**Searching crystals of space group Imm2 for a target minimum optical phonon frequency**

The task is to find, among 12 crystals of space group Imm2, one with a minimum optical phonon frequency of 22 cm⁻¹ within 4 cm⁻¹. Candidates are calculated one after another using PET-OMat-S in UPET. Earlier calculations give the bulk modulus of each candidate, as listed in the table below.

| candidate | bulk modulus (GPa) |
|---|---|
| NiPtW | 269.04 |
| NiPtMo | 244.16 |
| GdZn2AgPt2 | 112.82 |
| ZrHfNbN3 | 257.54 |
| Ge9Pb | 50.59 |
| Hf3MoN4 | 266.12 |
| AlNiCu | 148.27 |
| Al5Cu3Ir | 110.05 |
| MgCdHg3S5 | 51.22 |
| ZnCd2Hg2Te5 | 34.60 |
| CoNiPt | 171.55 |
| Ta2Nb2MoC5 | 301.27 |

Previous work on crystals of space group Imm2 shows that a higher bulk modulus mostly comes with a higher minimum optical phonon frequency, which gives us a sensible order in which to try the candidates.

We start with Ge9Pb. Its minimum optical phonon frequency is calculated to be 36 cm⁻¹.

Since the value is too high, we try ZnCd2Hg2Te5, whose bulk modulus is lower at 34.60 GPa. The result is 23 cm⁻¹.

This is the crystal we were looking for, so the search stops here.